r2SCAN calculations in VASP, done one candidate at a time, are used to find which of 12 crystals that contain arsenic has a longitudinal speed of sound within 0.100 km/s of 4.864 km/s. From earlier calculations we already know the volume per atom of every candidate, as the following table shows.

```
candidate              volume per atom (Å³)
Al4As3P (Amm2)                        22.24
Al3AsP2 (Imm2)                        21.24
MgGeSbAs (I2_12_12_1)                 27.85
Al3GaSb2As2 (Cmm2)                    26.00
HfAs (rock salt)                      19.59
GaInCdSiAs4 (I-4)                     24.71
MgGeAs2 (I-42d)                       24.64
Al3GaSb3As (Pm)                       27.64
Al3AsP2 (I-4m2)                       21.25
In2CuAsTe2 (I-4m2)                    29.71
GaAs (wurtzite)                       22.75
AlGa2SbAs2 (P3m1)                     24.82
```

The choice is guided by earlier results for crystals that contain arsenic, in which a larger volume per atom mostly goes with a lower longitudinal speed of sound.

First, Al4As3P is calculated, with a result of 6.477 km/s.

Since the result is above the target, the next candidate should have a larger volume per atom. We choose Al3GaSb3As (27.64 Å³), which gives 4.881 km/s.

With this result inside the tolerance, the search stops here, after two runs.